# Exercise: the strain along [0001] under uniaxial stress that gives Al3Sb2As (P3m1) a chosen volume per atom

Find the strain along [0001] under uniaxial stress at which Al3Sb2As (P3m1) has a volume per atom of 26.988 Å³, within 0.040 Å³. The runs use PBEsol in Quantum ESPRESSO. We may compute the crystal at -3, -1.5, 0, +1.5 and +3 % and at no other setting.

We begin at -1.5 % and obtain 26.773 Å³. Because stretching a crystal usually gives it more volume, a result that is too low calls for 0 % next. It gives 26.992 Å³. This is within the tolerance, and the search stops here, after two runs. Exactly 26.988 Å³ would lie at about -0.03 %, by interpolation between the runs.